For 17 crystals of space group P6_3mc, the task is to find one whose shear modulus equals 43.82 GPa within 2.00 GPa, by calculating the shear modulus of single candidates in SevenNet 0.13.0 with SevenNet-l3i5.

Earlier calculations provide the mean nearest-neighbour distance for every candidate, as shown below.

\begin{tabular}{lr}
\hline
candidate & mean nearest-neighbour distance (Å) \\
\hline
Ga2InAs3 & 2.535 \\
CdO & 2.231 \\
Ga2InN3 & 1.993 \\
MoSiC2 & 1.917 \\
Ga2InP3 & 2.423 \\
ZnO & 2.004 \\
Mg2Ge3O8 & 1.935 \\
SiSnC2 & 1.970 \\
TiSiO4 & 1.663 \\
ZrSiC2 & 1.994 \\
CuO & 1.956 \\
VSiC2 & 1.894 \\
MgZnSe2 & 2.514 \\
CaCdGeP2 & 2.615 \\
TaGaC2 & 2.032 \\
Sr2Li2AlSn & 3.115 \\
MgCd4O5 & 2.156 \\
\hline
\end{tabular}

Among crystals of space group P6_3mc, a larger mean nearest-neighbour distance has mostly been found together with a lower shear modulus in earlier results, and the search is guided accordingly. Ga2InN3 was calculated first and yielded 71.78 GPa. To bring the value down, the search moved to a larger mean nearest-neighbour distance: Ga2InP3, with 2.423 Å, gave 34.54 GPa. Joining the last two results by a straight line, the target corresponds to a mean nearest-neighbour distance of approximately 2.316 Å. The calculation for CdO, the nearest remaining candidate at 2.231 Å, gave 20.00 GPa. The value obtained for CdO runs counter to the rule of thumb, indicating that the mean nearest-neighbour distance is not all that matters. The search is therefore continued. Being below the target, the result points to a smaller mean nearest-neighbour distance. For ZrSiC2 (mean nearest-neighbour distance 1.994 Å), the calculation gave 44.71 GPa. With this result inside the tolerance, the search among the crystals was concluded after four runs.